### A search of crystals of two elements for a given volume per atom

Which of 12 crystals of two elements has a volume per atom of 10.40 Å³, within 0.80 Å³? The volume per atom is calculated with PBE in the unnamed plane-wave code, one candidate at a time.

For guidance, here is the known mean atomic mass of each candidate:

| candidate | structure | mean atomic mass (u) |
|---|---|---|
| Be4Pd | Pm-3m | 28.49 |
| PbO | I-42d | 111.60 |
| KAs2 | P4/mmm | 62.98 |
| Al2O3 | corundum | 20.39 |
| MnB6 | P6/m | 17.11 |
| HfC5 | Immm | 39.76 |
| ZnO | zinc blende | 40.69 |
| Cd3F2 | R-3c | 75.05 |
| AuGe7 | Fm-3m | 88.17 |
| ZnO | P4/nmm | 40.69 |
| Ta2N | P1 | 125.30 |
| MoH6 | Cm | 14.57 |

For crystals of two elements, mean atomic mass and volume per atom mostly rise together in earlier results. A higher mean atomic mass thus points to a larger volume per atom. This rule is limited to crystals of two elements.

1. We start with KAs2, which gives 28.06 Å³.
2. Above target. We move to a lower mean atomic mass and calculate MoH6, at 14.57 u. This gives 7.87 Å³.
3. A straight line through the two latest results hits the target at a mean atomic mass of roughly 20.64 u. The best match left is Al2O3 with 20.39 u. Its value is 8.76 Å³.
4. The result is below the target, so we pick a crystal with a higher mean atomic mass. This is Be4Pd, with 28.49 u. It yields 10.46 Å³.

Its result meets the target of 10.40 Å³. This crystal is the answer.